## Strain along [1-100] under uniaxial stress and the band gap of YScAlInO6 (R3)

The aim is to find the strain along [1-100] under uniaxial stress at which the band gap of YScAlInO6 (R3) reaches 3.495 eV, within 0.010 eV. Calculations with PBEsol in Quantum ESPRESSO 7.5 are used to answer this. The crystal structures were relaxed beforehand with PBE. Runs can be carried out at -1.5, 0, +1.5 and +3 %, and at no other settings.

A first calculation is made at 0 % and gives 3.583 eV. A second run at +1.5 % serves to find the direction, as the first value is too high. This run yields 3.490 eV. With this value inside the tolerance, no further runs are needed. By interpolation between the runs, the value of exactly 3.495 eV corresponds to about +1.42 %.